# Searching crystals that contain silicon for a given Debye temperature

The candidates are 8 crystals that contain silicon. The goal is a Debye temperature of 476 K, within 20 K. Each candidate is calculated separately with PBE in CP2K 2026.2. The following table lists the mean nearest-neighbour distance of each candidate. These values come from earlier calculations.

| candidate | structure | mean nearest-neighbour distance (Å) |
|---|---|---|
| ZrSiCN | P4/mmm | 2.1742 |
| SrSi2 | P4_132 | 2.6853 |
| Si3Sn | P-4m2 | 2.4562 |
| CrSi2 | P6_222 | 2.4701 |
| Si4Ge3C | P-43m | 2.1681 |
| GeSiC2 | P-4m2 | 1.9268 |
| SiSn2Pb7 | R3m | 2.9114 |
| SiO2 | P3_221 | 1.6278 |

For crystals that contain silicon, earlier results show a trend. Where the mean nearest-neighbour distance is larger, the Debye temperature is mostly lower. The choice of candidates follows this trend. Candidate one is SiSn2Pb7. It yields 130 K. The target is higher than this result. The next choice is Si3Sn, whose mean nearest-neighbour distance is smaller, at 2.4562 Å. It gives 423 K. Since the value is too low, the next crystal needs a smaller mean nearest-neighbour distance. ZrSiCN has a mean nearest-neighbour distance of 2.1742 Å. Its calculated value is 776 K. No crystal meeting the target of 476 K was found. The search rule and the computed results narrow the mean nearest-neighbour distance to the range from 2.1742 Å to 2.4562 Å. None of the candidates not yet computed lies within that range. The closest computed value was 423 K, for Si3Sn.